Tuning the volume per atom of SiCO4 (Cmmm) through the pressure

To find the pressure at which SiCO4 (Cmmm) attains a volume per atom of 6.86 Å³, within 0.04 Å³, we performed a series of r2SCAN+rVV10 calculations with the unnamed plane-wave code. Since runs are possible only at 0, 5, 10, 15 and 20 GPa, the answer is restricted to these values.

The search started from 0 GPa, which gives a value of 7.44 Å³. It is known that pressure lowers the volume per atom. As the current result was too high, this pointed to 5 GPa as the next setting, and the run there gave 7.09 Å³. Drawing a straight line through the last two points suggests that the target is reached at roughly 8.3 GPa. At the nearest available setting, 10 GPa, the calculation yields 6.86 Å³. This is close enough to the target of 6.86 Å³ to fall within the tolerance, which ended the search.